Using VASP 6.6.1 with mBJ, 12 crystals of three elements are screened one at a time for a minimum direct gap of 0.853 eV, within 0.200 eV. Relaxation of the crystal structures had been carried out with PBE beforehand. Already available for all candidates is the mean atomic mass, shown below.

| candidate | mean atomic mass (u) |
|---|---|
| SnSiO4 (I4_1/amd) | 35 |
| HfSnO4 (Cmmm) | 60 |
| ScInSe3 (P6_3/mmc) | 79 |
| AlBiO4 (P3_121) | 50 |
| CsAlH4 (I-4m2) | 27 |
| YGa3N4 (Cm) | 44 |
| YAlO3 (P6_3/mmc) | 33 |
| CsNaF2 (R-3m) | 48 |
| ZrSiO4 (I4_1/a) | 31 |
| Ga3PN2 (Imm2) | 45 |
| Al3GaSe6 (R3) | 62 |
| Si3GeO8 (P-4) | 24 |

Guided by earlier results for crystals of three elements, where a higher mean atomic mass mostly came with a smaller minimum direct gap, the search picks candidates accordingly.

1. Run 1: SnSiO4, with 3.568 eV.
2. With the result too high, the search moves to AlBiO4, whose mean atomic mass is 50 u, a higher value. It yields 2.732 eV.
3. The value is above target. A higher mean atomic mass should help, so HfSnO4 (mean atomic mass 60 u) was run next and gives 3.917 eV.
4. Against expectation, HfSnO4 lands further from the target. Mean atomic mass alone does not decide the outcome, and the search goes on. Next, ScInSe3, picked for its higher mean atomic mass of 79 u because the last value was too high. It returns 0.848 eV.

Target of 0.853 eV met. This crystal is the one the search was after.